**Candidates among films that contain sulfur for a set electron affinity**

PBE calculations in CP2K 2026.2 are run on 12 films that contain sulfur, one at a time, until one shows an electron affinity of 4.70 eV within 0.10 eV. The crystal structures had been relaxed with PBEsol before these calculations. From earlier calculations, the candidates have the following band gaps:

<table>
<tr><th>candidate</th><th>crystal structure</th><th>film</th><th>band gap (eV)</th></tr>
<tr><td>Ag2S(100)</td><td>Cmcm</td><td>7.0 Å</td><td>0.83</td></tr>
<tr><td>YNbSN2(11-20)</td><td>P-6m2</td><td>3.6 Å</td><td>1.39</td></tr>
<tr><td>Pb4TeSe2S(110)</td><td>P4mm</td><td>15.4 Å</td><td>0.38</td></tr>
<tr><td>Hg5Te2Se2S(11-20)</td><td>R3m</td><td>4.4 Å</td><td>1.44</td></tr>
<tr><td>ZnHgS2(11-20)</td><td>P3m1</td><td>7.9 Å</td><td>1.60</td></tr>
<tr><td>Pb6TeSe2S3(100)</td><td>C2/m</td><td>19.2 Å</td><td>0.25</td></tr>
<tr><td>CuBS2(110)</td><td>I-42d</td><td>7.0 Å</td><td>1.44</td></tr>
<tr><td>Na2S(001)</td><td>Pnma</td><td>12.5 Å</td><td>1.94</td></tr>
<tr><td>Hg2SeS(010)</td><td>Cm</td><td>10.6 Å</td><td>0.74</td></tr>
<tr><td>Pb6SeS5(100)</td><td>C2/m</td><td>12.6 Å</td><td>0.98</td></tr>
<tr><td>KInS2(110)</td><td>I-42d</td><td>5.1 Å</td><td>2.77</td></tr>
<tr><td>LiCuS2(100)</td><td>Pnnm</td><td>8.8 Å</td><td>0.72</td></tr>
</table>

Earlier results for films that contain sulfur show that those with a larger band gap mostly have a smaller electron affinity. This guides the choice.

1. The first candidate is ZnHgS2(11-20), with an electron affinity of 4.32 eV.
2. The value is too low. Moving to a smaller band gap, we take YNbSN2(11-20), whose band gap is 1.39 eV, and obtain 4.77 eV.

This is the crystal the search was looking for. It took two runs.